## Matching a target density within crystals of space group Pc that contain phosphorus

Which of 8 crystals of space group Pc that contain phosphorus has a density of 11.83 g/cm³, within 0.20 g/cm³? Density is calculated one candidate at a time with PBEsol in GPAW. Known mean atomic mass of the candidates:

| candidate | mean atomic mass (u) |
|---|---|
| HgPdP4 | 72 |
| Ta2AsP | 117 |
| Nb2AsP | 73 |
| TaNbP2 | 84 |
| CdPdP4 | 57 |
| Ba2AsPBr2 | 90 |
| Cu3PS4 | 44 |
| ZnPdP4 | 49 |

Among crystals of space group Pc that contain phosphorus, a higher mean atomic mass has mostly gone with a higher density in earlier results. The choice follows this.

Run 1 is TaNbP2, with density at 8.98 g/cm³.

The result is too low, so Ta2AsP follows, its mean atomic mass higher at 117 u. Result 11.92 g/cm³.

This crystal lies within tolerance of the target, and the search is complete.